Suppose we want the lattice parameter b of Zr2TiPb3O9 (Cmmm) to be 17.177 Å, within 0.020 Å. At which pressure does this happen? We find out through calculations with LDA, run in CP2K 2026.2. Only 0, 3, 6 and 12 GPa are available as settings for the runs, and any answer must be chosen from among them.

At 0 GPa, the starting point of the search, the result is 17.266 Å. Since the result so far is too high and since pressure usually shortens the lattice parameters, the sensible next step is 6 GPa. Running it gives 17.087 Å. If we draw a straight line through the two most recent results, it meets the target near 3.0 GPa. We therefore run at 3 GPa, the closest available setting, and get 17.173 Å. This is close enough to 17.177 Å to count as a match, so no further runs are needed. In total we made three runs.